Matching a target bulk modulus among crystals of space group Pmm2 that contain silver

Among 14 crystals of space group Pmm2 that contain silver, we look for one with a bulk modulus of 52.9 GPa, within 0.9 GPa, calculating each candidate separately with PET-MAD-S 1.6 in UPET.

Earlier calculations give the volume per atom for every candidate, as shown in the table.

| candidate | volume per atom (Å³) |
|---|---|
| CuAg5Sb2 | 18.71 |
| Ag3Pd3Sn2 | 17.31 |
| TlCdAg2 | 20.58 |
| Cu3Ag3Sn2 | 16.54 |
| ZnAg6Sn | 17.69 |
| In2Ag3Au3 | 18.92 |
| InCuAg5Sn | 17.85 |
| AlAg6Bi | 18.75 |
| Ag6SnBi | 19.72 |
| CdAg5Sn2 | 19.42 |
| In2CuAg5 | 17.58 |
| GaAg6Sn | 17.93 |
| CuAg2Sn | 17.29 |
| InAg6Bi | 19.55 |

The choice here is guided by earlier results for crystals of space group Pmm2 that contain silver: a larger volume per atom mostly comes with a lower bulk modulus. For CdAg5Sn2, the first candidate, the calculated bulk modulus is 74.3 GPa. To bring the value down, the search moves to a larger volume per atom. With 20.58 Å³, TlCdAg2 is chosen, and it gives 52.6 GPa. That matches the target of 52.9 GPa, so this is the crystal that was sought.